The task is to pick, from 11 crystals that contain calcium, the one whose transverse speed of sound is 3.835 km/s within 0.080 km/s. We work through the candidates one by one, using CHGNet 0.3.0 in the chgnet package.

Before starting, it helps to list what we already know: the mean atomic mass of every candidate.

```
candidate,structure,mean atomic mass (u)
Ca3TiCoO6,R-3c,29
BaCaHf2O6,Pmm2,63
Ca6Ti2CoNiO12,R32,29
CaPd5,P6/mmm,95
CaCdCo4O8,F-43m,37
Ca2TiGeO6,P4/mmm,30
CaNi5,P6/mmm,56
CaFeBrO2,C2/m,42
Ca2VGaO6,P2_1/c,30
Ca2ScVO6,P2_1/c,27
CaSnO3,cubic perovskite,41
```

A useful pattern from earlier results: among crystals that contain calcium, a higher mean atomic mass mostly comes with a lower transverse speed of sound. We will use this as a guide. We start with CaCdCo4O8. The calculation gives 1.965 km/s. We are below the target, so we go to Ca2ScVO6, whose mean atomic mass of 27 u is lower. This gives 3.913 km/s. This is within the tolerance of the target, so this crystal is the one we were looking for.